Goal: among 10 crystals of four elements, find one with an effective electron mass of 0.416 mₑ (tolerance 0.020 mₑ). Each candidate is calculated separately in SIESTA 5.4.2 at the PBEsol level. Structures used here were first relaxed at the HSE06 level.

Earlier calculations give the minimum direct gap of each candidate:

| candidate | structure | minimum direct gap (eV) |
|---|---|---|
| AlGa2As2P | Imm2 | 1.373 |
| Al4Sb2AsP | Cm | 1.011 |
| GaInCu2S4 | I-42m | 0.399 |
| BaSnPbO4 | Cmc2_1 | 2.957 |
| BaCaSnO4 | Cmc2_1 | 2.749 |
| ScTaPb2O6 | I4/m | 2.371 |
| Zn4CdSe3S2 | R3m | 1.310 |
| Ba2TaAsO6 | Fm-3m | 2.291 |
| GaAg2BS4 | I-4 | 1.889 |
| CdAg2SiTe4 | I-42m | 0.301 |

Guide for the choice: in earlier results for crystals of four elements, minimum direct gap and effective electron mass mostly rise together.

First candidate: CdAg2SiTe4, with an effective electron mass of 0.051 mₑ.

To bring the value up, GaAg2BS4 is chosen (minimum direct gap 1.889 eV, larger). Result: 0.197 mₑ.

The result lies below the target. The next candidate therefore has a larger minimum direct gap: BaSnPbO4, at 2.957 eV, which gives 0.507 mₑ.

A straight line through the last two results puts the target at a minimum direct gap of about 2.643 eV. Nearest among those left is BaCaSnO4 (2.749 eV), which gives 0.415 mₑ.

Close enough to 0.416 mₑ, so this crystal is the answer. Stopped after four runs.